For InSb (zinc blende), we look for the pressure that brings the mean nearest-neighbour distance to 2.84 Å, within 0.01 Å. Each run uses PBE in CP2K. Here the calculations cover 0, 2, 4, 6 and 8 GPa and no other settings.

At 0 GPa, our first calculation gives 2.88 Å.

Right now we are too high. Here the physics helps: pressure usually brings the atoms closer together. That points us to 2 GPa, which gives 2.83 Å.

This one lands close enough to 2.84 Å, inside the tolerance, and the search ends.

Interpolating between our runs, exactly 2.84 Å lies at about 1.60 GPa.